# Finding the strain along [0001] under uniaxial stress that gives Cr3Mo3Si2 (R32) a chosen uniaxial stress

For Cr3Mo3Si2 (R32), we search for the strain along [0001] under uniaxial stress that brings the uniaxial stress to 8.501 GPa, allowing a deviation of 1.000 GPa. All runs use PBE in Quantum ESPRESSO 7.5. Only the following settings are available for runs: -3, -1.5, +1.5 and +3 %.

A first calculation at -1.5 % yields -4.963 GPa. Our current result is too low. We know that more stretching needs more tensile stress, and this tells us to move to +3 %. There the value is 8.868 GPa. This result is close enough to the target of 8.501 GPa, and we stop here after two runs.